For 8 crystals of space group P3m1 that contain nitrogen, the effective hole mass is calculated with r2SCAN+rVV10 in VASP 6.6.1, candidate by candidate, until one reaches 0.442 mₑ within 0.020 mₑ. The crystal structures were relaxed beforehand with a different method, r2SCAN.

Earlier calculations provide the band gap for the candidates as follows.

```json
[
  {"candidate": "CaTiN2", "band gap (eV)": 1.883},
  {"candidate": "Al3Ga5N8", "band gap (eV)": 2.996},
  {"candidate": "Al3B5N8", "band gap (eV)": 4.485},
  {"candidate": "TiCdN2", "band gap (eV)": 0.983},
  {"candidate": "Al3In5N8", "band gap (eV)": 0.864},
  {"candidate": "TiZnN2", "band gap (eV)": 1.358},
  {"candidate": "ScInN2", "band gap (eV)": 1.141},
  {"candidate": "Al5BN6", "band gap (eV)": 4.669}
]
```

In crystals of space group P3m1 that contain nitrogen, the effective hole mass is mostly larger when the band gap is larger, as earlier results show. The search uses this trend to pick candidates.

First calculated is Al3Ga5N8. Its effective hole mass comes out as 0.804 mₑ. Too high. The next candidate, Al3In5N8, has a smaller band gap of 0.864 eV and gives 0.433 mₑ. That is within the tolerance, which ends the search with this crystal.